Finding the biaxial strain in the (100) plane that gives Ga8As3P5 (Pm) the wanted volume per atom

I want to find the biaxial strain in the (100) plane at which Ga8As3P5 (Pm) has a volume per atom of 22.247 Å³, to within 0.020 Å³. The runs use PET-OMat-S in UPET. The setup allows runs at 0, +0.5, +1 and +1.5 %, with no settings in between or beyond these.

First run: at 0 %, the value is 21.929 Å³.
So far the result is too low. It is known that stretching a crystal usually gives it more volume. That points to +0.5 % as the next setting, and it gives 22.094 Å³.
Linearly, the last two runs point to about +0.96 %. The run at +1 %, as close as the settings allow, gives 22.258 Å³.
This meets the target of 22.247 Å³ within the tolerance, which ends the search.